This search covers 14 crystals that contain sulfur. We seek a formation energy of −0.627 eV/atom within 0.040 eV/atom. Each candidate is calculated in turn with PBE+D3(BJ) in VASP. Earlier calculations provide the following values of volume per atom.

\begin{tabular}{lrr}
\hline
candidate & structure & volume per atom (Å³) \\
\hline
Sb4SeS3I4 & Pm & 29.3 \\
WMo3SeS7 & P3m1 & 17.6 \\
ReMoTe2S2 & Pm & 20.8 \\
Mo2TeSe2S & P-3m1 & 20.1 \\
Sn2Te2SeS & P2/m & 27.6 \\
NbWMo2S8 & Cm & 17.5 \\
WMo2Se3S3 & Cm & 18.6 \\
InAuTeS & R3m & 27.9 \\
W3SnSe5S3 & P3m1 & 20.0 \\
In2Ag2HgS5 & P3m1 & 25.9 \\
Li3Al2GaS6 & C2 & 18.4 \\
HfS2 & CdI2 type & 21.5 \\
Nb2SeS3 & Pm & 19.2 \\
HfTaVS6 & P3m1 & 18.8 \\
\hline
\end{tabular}

Among crystals that contain sulfur, those with a larger volume per atom mostly have a higher formation energy, according to earlier results. The search uses this trend. First, WMo2Se3S3: the formation energy is −0.815 eV/atom. Below the target, the search moves to a larger volume per atom and takes Mo2TeSe2S (20.1 Å³). This gives −0.623 eV/atom. The tolerance is met. The search is complete after two runs.